We want the band gap of Al2O3 (R-3c) to come to 5.88 eV, give or take 0.03 eV, and we look for the biaxial strain in the (10-10) plane that does this. Each run is a PBEsol calculation in FLEUR. The available settings are 0, +0.75, +1.5 and +2.25 %, and no others can be used for a run.

We start at 0 % and obtain 6.03 eV. The first run used a setting at one end of the range, and its value came out too high. That leaves only settings on one side, so the next run uses +1.5 %, which gives 5.70 eV. A straight line through the last two runs reaches the target at about +0.68 %. The nearest setting available is +0.75 %, and it gives 5.88 eV. That is within the tolerance, and the search ends here.